We seek the strain along [010] under uniaxial stress at which BaSrTi2O6 (Cm) has a band gap of 1.901 eV, within 0.005 eV. The calculations use PBEsol in VASP. Only the following settings can be computed: -1.5, -1, -0.5 and 0 %.

A run at 0 % comes first. It returns 1.890 eV.

An extreme setting was tried first. The value there is too low. Only one direction is left open. Setting −0.5 % is run next. It yields 1.915 eV.

The search ends without a match. Neighbouring settings −0.5 % and 0 % bracket the target 1.901 eV. Both results lie outside the tolerance. Setting 0 % comes closest, with 1.890 eV. Interpolating between the two gives about −0.22 %.